# Finding the pressure that gives Zr3TiO8 (P-4m2) a wanted change in volume per atom

Calculations with PBEsol in Quantum ESPRESSO are used to determine the pressure at which the change in volume per atom of Zr3TiO8 (P-4m2) comes to -3.7 %, within a tolerance of 0.2 %. A run is possible at each of 2.5, 5, 7.5 and 10 GPa, and these are the only settings we can use.

The search opens with a run at 10 GPa, and the result is -4.7 %. An extreme setting was used for the first run, and the value it produced is too low. This leaves settings on one side only, and the natural next step is 7.5 GPa. That run gives -3.6 %. This meets the target of -3.7 % within the tolerance, and so the search is finished. By interpolating between the results, we estimate that -3.7 % exactly would correspond to about 7.73 GPa.